**A target mean nearest-neighbour distance among crystals that contain phosphorus**

Target: a mean nearest-neighbour distance of 2.274 Å, within 0.010 Å, among 11 crystals that contain phosphorus. Each candidate is calculated in turn using PBEsol in VASP 6.6.1.

Known values of mean atomic mass for all candidates are as follows.

```
candidate           mean atomic mass (u)
HfP (P6_3/mmc)                       105
Ga8As4P3N (R3m)                       60
Al3In2P4N (R3m)                       45
ZnSiP2 (P3m1)                         39
Y2AsPSe8 (I-4m2)                      76
In3As2P (C222_1)                      88
AlP (NiAs type)                       29
Al3Ga2As2P3 (R3m)                     46
In6Sb2AsP3 (P3m1)                     92
LuCo4P2 (P4_2/mnm)                    68
BaSrP4O12 (P2/m)                      30
```

In crystals that contain phosphorus, as earlier results show, a larger mean nearest-neighbour distance mostly accompanies a higher mean atomic mass. The search uses this as a guide.

The first candidate is ZnSiP2, with a mean nearest-neighbour distance of 2.250 Å.

The last result is too low, so a crystal with a higher mean atomic mass comes next: Al3In2P4N, at 45 u. It gives 2.280 Å.

That matches the target of 2.274 Å within the tolerance, so this is the crystal looked for, found after two runs.